## Effective hole mass of crystals of space group Pm: locating a target value

Search among 9 crystals of space group Pm for an effective hole mass of 2.00 mₑ, within 0.07 mₑ. Each candidate is calculated separately with PBE, using CP2K. The structures used here are those relaxed with LDA. Earlier calculations give the band gap for each candidate, as listed below.

```
candidate	band gap (eV)
TaVO5	0.8
GaIn5P6	0.8
TaSbO5	1.5
Zr3HfPb4S12	0.9
Ga2AsP	1.2
Cd8Se7S	0.8
Ta2NbVO10	0.9
Hf3GeSn4N8	1.3
ZrHf3Pb4S12	1.0
```

In earlier results for crystals of space group Pm, the band gap and the effective hole mass mostly rise together: a larger band gap, a larger effective hole mass. This trend guides the search among the candidates. The search begins with TaSbO5, which gives 2.10 mₑ. The last result is too high, so the next candidate has a smaller band gap: Ga2AsP, with 1.2 eV. It gives 0.16 mₑ. To raise the result, Hf3GeSn4N8 is taken next, with a larger band gap of 1.3 eV. It gives 0.59 mₑ. After three runs, the search stops here. The rule and the results so far place the band gap of the wanted crystal between 1.3 eV and 1.5 eV. No untried candidate has a band gap in that range. The closest value came from TaSbO5, with 2.10 mₑ.